To find which of 10 crystals of space group C2/m had a minimum direct gap of 4.7 eV (tolerance 0.1 eV), I calculated the minimum direct gap candidate by candidate using CP2K 2026.2 with rev-vdW-DF2. The geometries came from an earlier relaxation with PBE.

The table below gives the known mean atomic mass of each candidate.

```
candidate     mean atomic mass (u)
NaPS3                        30.03
Sc2GaInCd2O8                 44.80
KPS3                         33.25
Sc2Si2O7                     23.46
HfGe3O8                      43.70
YAl5N6                       25.65
Al2O3                        20.39
AgPS3                        47.00
In2Si2O7                     36.16
Ge3SnO8                      38.72
```

Among crystals of space group C2/m, earlier results showed mean atomic mass and minimum direct gap mostly moving in opposite directions: a higher mean atomic mass usually meant a smaller minimum direct gap. This guided the choice. My first pick was HfGe3O8, with a result of 1.6 eV. Too low, so I moved to a lower mean atomic mass and tried Al2O3, whose mean atomic mass is 20.39 u. The result was 4.7 eV. The result was within the tolerance, so the search among the crystals ended here after two runs.